**Finding the biaxial strain in its plane that gives HfSe2 (single layer) a target mean nearest-neighbour distance**

The task is to find the biaxial strain in its plane at which HfSe2 (single layer) has a mean nearest-neighbour distance of 2.634 Å, to within 0.001 Å. The calculations use LDA in GPAW. The available settings are -0.8, 0, +0.8 and +1.6 %, and no others can be used for a run.

We start at +1.6 % and obtain 2.646 Å.

So far the result is too high. We know that stretching a crystal usually moves its atoms apart, and this tells us which side to move to. The next setting is +0.8 %, and it gives 2.640 Å.

Drawing a straight line through the last two points, we expect the target at about 0.00 %. At 0 %, the nearest setting we can use, the result is 2.634 Å.

This matches the target of 2.634 Å within the tolerance, so the search stops after three runs.